We have 12 crystals of space group P4/mmm and want the one whose mean nearest-neighbour distance is 2.98 Å, give or take 0.03 Å. Each candidate is calculated separately with LAK in VASP. The mean atomic mass of each candidate, known in advance, is listed here.

| candidate | mean atomic mass (u) |
|---|---|
| YScN2 | 40 |
| Na2CaIN | 45 |
| NiRuSi4 | 45 |
| MgCdS2 | 50 |
| SrCa2SbN | 61 |
| TiNbCN | 42 |
| MgHfAl2O6 | 35 |
| Mg4SiPb | 55 |
| ZrSnPb2O6 | 72 |
| Ba2SrPbO | 117 |
| NaLaSn2O6 | 50 |
| BaZrAl2O6 | 38 |

What helps in picking candidates is that, for crystals of space group P4/mmm, earlier results mostly pair a higher mean atomic mass with a larger mean nearest-neighbour distance. First up is ZrSnPb2O6, with a mean nearest-neighbour distance of 2.23 Å. We are below the target, so I chose Ba2SrPbO, which has a higher mean atomic mass (117 u). The calculation gives 2.96 Å. So this crystal is the one, found after two runs.